Among 11 crystals of space group P3m1, one with an elastic constant C33 of 242.8 GPa within 9.0 GPa is searched for. Each candidate is calculated in turn with SevenNet-l3i5 using SevenNet 0.13.0. For each candidate, the volume per atom from previous calculations is shown in the table below.

```
candidate  volume per atom (Å³)
Al3NiRh                   14.79
MgHgO2                    15.27
ZrHfWN3                   11.47
CoCuRhIr                  13.09
Si7SnC8                   11.19
Al7Co4Ni3                 12.95
ZnSnTeSe                  32.24
ScInO3                    12.25
GaIn3N4                   15.01
InCuAu2                   18.05
Mg4SiSnO8                 11.66
```

The choice is guided by a trend seen in earlier results for crystals of space group P3m1: as the volume per atom rises, the elastic constant C33 mostly falls.

For MgHgO2, the first candidate, the elastic constant C33 comes out as 180.3 GPa.

This is too low, so a crystal with a smaller volume per atom is taken next: ZrHfWN3, with 11.47 Å³. It gives 373.3 GPa.

A straight line through the last two points meets the target at a volume per atom of about 14.04 Å³. The nearest remaining crystal is Al3NiRh (14.79 Å³), which gives 260.7 GPa.

The linear estimate based on the last two results is a volume per atom of 15.32 Å³. GaIn3N4, with 15.01 Å³, is the closest candidate left, and 243.1 GPa is obtained.

This crystal is therefore the one that was sought, and the search ends.